## Screening crystals of three elements for a target minimum direct gap

The task is to find, among 9 crystals of three elements, one whose minimum direct gap is 2.897 eV, within 0.090 eV. I calculate candidates one by one with LDA in SIESTA. Before these calculations, PBE+D3(BJ) serves to relax the crystal structures. The table below lists the mean atomic mass of each candidate, which is already known.

```
candidate,mean atomic mass (u)
WMoSe4 (P-6m2),99.3
InB5N6 (P-62m),21.1
Zr2SeS3 (P-3m1),59.6
AlAuCl4 (C2/m),61.0
MoTeSe (P3m1),100.8
Mo3SeS5 (Cm),58.6
CdI2O6 (P2_12_12_1),51.4
Zr3TiSe8 (Pmm2),79.4
CaPTe3 (R-3),90.8
```

I let earlier results for crystals of three elements guide the choice. In those, the minimum direct gap is mostly smaller where the mean atomic mass is higher.

I start with Zr2SeS3, which gives 0.894 eV. Since the result lies below the target, I pick CdI2O6, whose mean atomic mass is lower at 51.4 u. It gives 2.884 eV. This meets the target 2.897 eV within the tolerance, and the search ends with this crystal.